# Mean nearest-neighbour distance of YIn3 (Cu3Au type) as a function of biaxial strain in the (001) plane

The question is at which biaxial strain in the (001) plane the mean nearest-neighbour distance of YIn3 (Cu3Au type) comes to 3.2667 Å to within 0.0005 Å. It is answered by calculations with r2SCAN in the unnamed code. Calculations can be carried out at the following settings only: 0, +0.5, +1 and +1.5 %.

At 0 % the first result is 3.2637 Å.

At this stage the result is too low, and stretching a crystal usually moves its atoms apart. Setting +0.5 % is therefore run next. It gives 3.2670 Å. The value is within the tolerance, which ends the search after two runs.